Among 12 films with (11-20) faces, one is wanted with an electron affinity of 4.1 eV, give or take 0.1 eV. The electron affinity comes from PBEsol calculations in GPAW 26.7.0, run for one candidate at a time. The structures used here come from an earlier relaxation with LDA. From earlier calculations, the candidates have the following values of band gap.

| candidate | crystal structure | film | band gap (eV) |
|---|---|---|---|
| GaAlP2(11-20) | P3m1 | 11.5 Å | 1.477 |
| GaInSb2(11-20) | R3m | 8.9 Å | 0.726 |
| BiSb(11-20) | R3m | 6.6 Å | 0.224 |
| MnCdTe2(11-20) | P-3m1 | 4.1 Å | 0.464 |
| InCuPI(11-20) | R3m | 10.3 Å | 0.892 |
| LiZnSb(11-20) | P6_3mc | 8.7 Å | 0.645 |
| CsICl2(11-20) | R-3m | 15.0 Å | 2.062 |
| CdPbTeSe(11-20) | R3m | 6.4 Å | 1.626 |
| ZnCdO2(11-20) | R3m | 5.0 Å | 1.069 |
| Ga2SbP(11-20) | R3m | 8.1 Å | 0.869 |
| NaYF4(11-20) | – | 8 Å, Y at the surface | 6.158 |
| Al2GaP3(11-20) | P3m1 | 3.8 Å | 2.096 |

Among films with (11-20) faces, a larger band gap has mostly gone with a smaller electron affinity in earlier results. That is a useful guide for picking the next candidate. The first candidate is CsICl2(11-20), and its electron affinity comes out as 3.6 eV. To bring the value up, a crystal with a smaller band gap is needed. ZnCdO2(11-20), with a band gap of 1.069 eV, gives 4.6 eV. A straight line through the last two results puts the target at a band gap of about 1.566 eV. Of the candidates left, CdPbTeSe(11-20) comes nearest, at 1.626 eV, and gives 3.2 eV. Drawing a straight line through the two latest results, the target should lie near a band gap of 1.268 eV. The closest remaining candidate is GaAlP2(11-20) (1.477 eV), which yields 4.1 eV. So this is the crystal in question, and the search stops after four runs.